## Searching crystals that contain indium for a given volume per atom

Among 15 crystals that contain indium, I looked for one with a volume per atom of 29.5 Å³ to within 0.8 Å³, running PET-OMAD-S in UPET on one candidate after the other.

The mean atomic mass is already known for every candidate and is listed below.

```
candidate	mean atomic mass (u)
In3Sb2As (P3m1)	110
ScAl2In2N5 (I-4m2)	40
GaInB6P4N4 (Cm)	27
AlGa2In2SbAs4 (Cm)	82
In6TeO12 (R-3)	53
YAl2InN4 (Cm)	39
InPd2Sb (Pmn2_1)	112
Na2In2Se3S (Cm)	68
InSi (zinc blende)	71
ScIn2N3 (P3m1)	53
Ga2In3P5 (I-4m2)	64
Al2In2Sb3P (P3m1)	85
Al4GaIn2Sb7 (Imm2)	90
In5Bi3 (I4/mcm)	150
GaIn5Sb6 (P3m1)	115
```

For crystals that contain indium, earlier results link a higher mean atomic mass to a larger volume per atom in most cases. This is used to pick the next candidate. The search begins with Na2In2Se3S, which gives 23.0 Å³. The result is below the target, so I moved to a crystal with a higher mean atomic mass, namely Al4GaIn2Sb7 at 90 u. It gives 30.5 Å³. From the last two results, the linear estimate is a mean atomic mass of about 87 u. Among those left, Al2In2Sb3P is nearest with 85 u. It gives 29.4 Å³. With this result inside the tolerance, the search is complete after three runs.